### Finding the thickness of a film with (0001) faces that gives Na3Bi (P6_3/mmc) a chosen band gap

The task is to find the thickness of a film with (0001) faces at which Na3Bi (P6_3/mmc) has a band gap of 0.54 eV, within 0.01 eV, using HSE06 in VASP. The crystal structures come from an earlier relaxation with PBEsol. Calculations are available only at 4.8, 9.6, 14.4 and 19.3 Å.

The first run, at 4.8 Å, gives 0.58 eV.

At the first setting, which lies at one end of those available, the value is too high. It follows that the next candidate is 9.6 Å. This run gives 0.54 eV. The result is within the tolerance, and no further run is needed.